## Number of layers needed for a given ionisation energy in MoSe2 (P6_3/mmc)

Question: at which number of layers does the ionisation energy of MoSe2 (P6_3/mmc) reach 5.201 eV, within 0.020 eV? Calculations with HSE06@PBE in GPAW answer it. All calculations use structures relaxed earlier with PBE+D3(BJ). The accessible settings are limited to 1, 2, 3 and 5 layers.

A first run at 5 layers yields 5.039 eV. The value from the first run, taken at an end of the range, is too low. This leaves the settings on one side only, and 2 layers comes next, giving 5.213 eV. This lies within the tolerance of the target, so no further run is needed. Total: two runs.